To identify which of 12 crystals that contain indium has a minimum direct gap of 0.44 eV within 0.09 eV, we calculate the candidates one at a time with r2SCAN in VASP 6.6.1. The structures come from a prior relaxation with PBE. The following table gives the mean atomic mass of each candidate, available before the search.

| candidate | mean atomic mass (u) |
|---|---|
| InBN2 (I-42d) | 38.4 |
| Sc3InN4 (C2/m) | 38.2 |
| Al2Ga3In3As8 (P3m1) | 75.4 |
| YSc2In2N5 (C2/m) | 47.8 |
| GaInO3 (R-3c) | 46.5 |
| YScInN3 (P-3m1) | 48.5 |
| AlIn2Sb3 (P3m1) | 103.7 |
| ScAlInN3 (P3m1) | 38.1 |
| In8Te6SeS (Cmm2) | 112.2 |
| ScInO3 (R-3c) | 41.6 |
| InP3O9 (Cc) | 27.1 |
| Sc5In2N7 (I4/mmm) | 39.5 |

For crystals that contain indium, earlier results link a higher mean atomic mass to a smaller minimum direct gap in most cases, which directs the search.

For InP3O9, the first candidate, we obtain a minimum direct gap of 5.07 eV.

To bring the value down, we select In8Te6SeS, whose mean atomic mass of 112.2 u is higher, and obtain 0.26 eV.

The straight line through the last two results meets the target at a mean atomic mass of about 109.0 u, so AlIn2Sb3, with 103.7 u, comes next. It gives 0.39 eV.

This crystal therefore matches the target of 0.44 eV, and the search stops after three runs.